The task is to find which of 15 films that contain selenium has a surface energy of 0.68 J/m², to within 0.02 J/m². We work through the candidates one by one. The calculations use PBEsol in VASP. We already have the mean nearest-neighbour distance for each candidate from earlier calculations. Here they are.

| candidate | crystal structure | film | mean nearest-neighbour distance (Å) |
|---|---|---|---|
| BeCd4Te3Se2(010) | Cm | 6.5 Å | 2.52 |
| In2SeS(100) | Pmn2_1 | 6.1 Å | 2.50 |
| Zn4SeS3(11-20) | P3m1 | 5.7 Å | 2.28 |
| ZnSe(110) | zinc blende | 6.1 Å | 2.40 |
| ZnCdSe2(11-20) | R3m | 8.3 Å | 2.46 |
| Cd3Se2S(010) | Imm2 | 12.7 Å | 2.54 |
| SrMgSe2(110) | P4/mmm | 5.9 Å | 2.76 |
| MgSe(110) | zinc blende | 10.5 Å | 2.53 |
| InSe(001) | Pnnm | 4.1 Å | 2.65 |
| MgHgTeSe(11-20) | P3m1 | 4.4 Å | 2.59 |
| PdSeS(001) | P2_1/c | 11.1 Å | 2.27 |
| PdPtSe4(010) | P2_1/c | 5.9 Å | 2.37 |
| TeSe(110) | P4/mmm | 11.6 Å | 2.87 |
| TlBiTeSe(11-20) | R3m | 4.4 Å | 2.82 |
| Mg2SeS(100) | Pmmn | 3.8 Å | 2.41 |

I used a trend from earlier results for films that contain selenium. In these, a larger mean nearest-neighbour distance mostly comes with a lower surface energy. The search begins with SrMgSe2(110). Its surface energy is 0.29 J/m². The value is too low, so the next crystal needs a smaller mean nearest-neighbour distance. We try PdPtSe4(010) (2.37 Å) and get 0.38 J/m². The result is below the target. The next candidate should have a smaller mean nearest-neighbour distance. We choose PdSeS(001), at 2.27 Å. It gives 0.69 J/m². The value is close enough to 0.68 J/m². This crystal is the answer.